My question here is simple: what strain along [1-100] under uniaxial stress brings the volume per atom of ZnO (wurtzite) to 11.269 Å³, give or take 0.006 Å³? To find out, I ran LDA calculations in the unnamed plane-wave code. Only the following settings could be computed: -2, -1, 0, +1 and +2 %.

I began with 0 %, which gives 11.330 Å³. So far the value was too high. It is well established that stretching a crystal usually gives it more volume, so the next setting to try was -1 %, and it gave 11.301 Å³. The linear estimate from the last two runs is about -2.1 %. The nearest setting I can use is -2 %, which gives 11.269 Å³. This falls within the tolerance, and I stopped there.